For CdPbS2 (P3m1), the pressure is sought at which the lattice parameter c equals 7.770 Å within a tolerance of 0.004 Å. The calculations use PBE in ABINIT 10.8.3. At settings other than 0, 0.5, 1, 1.5 and 2 GPa, no runs could be done.

The search begins at 0 GPa, where the result is 7.820 Å. The current result is too high, and pressure usually shortens the lattice parameters. This fixes the side on which the next setting is chosen. At 0.5 GPa the calculation gives 7.795 Å. A linear estimate from the last two results places the target near 1.00 GPa. The run is made at 1 GPa, the closest available setting, and yields 7.773 Å. This result is close enough to the target of 7.770 Å, so the search stops here, after three runs in total.